At which biaxial strain in the (001) plane does FeNi (P4/mmm) attain a density of 8.935 g/cm³, within a tolerance of 0.010 g/cm³? Calculations with PBEsol in VASP are used to answer this. The set of admissible settings is restricted to -1, 0, +1 and +2 %.

At +1 %, the starting point, the calculation returns 8.755 g/cm³.

With the value too low, the relation that stretching a crystal usually lowers its density determines the side on which to continue. The run at -1 % returns 8.937 g/cm³.

The result matches the target within the tolerance, and the workflow stops after two runs.

The setting at which the value would equal 8.935 g/cm³ exactly is, by interpolation, about -0.98 %.